Finding the biaxial strain in the (10-10) plane that gives WMoN2 (P-3m1) a target Fermi velocity

Here the goal is a Fermi velocity of 6.93 ×10⁵ m/s for WMoN2 (P-3m1), to within 0.03 ×10⁵ m/s, by adjusting the biaxial strain in the (10-10) plane. I did the calculations with PBE in VASP 6.6.1. The only settings I can do runs at are 0, +0.8, +1.6 and +2.4 %.

My first run was at +0.8 %, which gives 7.11 ×10⁵ m/s. The value is above the target, and with a single point I can't tell the direction, so I tried +2.4 % next, which gives 6.70 ×10⁵ m/s. From a linear estimate on the last two runs, the target should be at about +1.50 %. I went with +1.6 %, the nearest option, and it gives 6.92 ×10⁵ m/s. This is close enough to 6.93 ×10⁵ m/s, so no further runs were needed.

To sum up, here is each run in the sequence I carried them out:

| strain (%) | mean Fermi velocity (×10⁵ m/s) |
|---|---|
| 0.8 | 7.11 |
| 2.4 | 6.70 |
| 1.6 | 6.92 |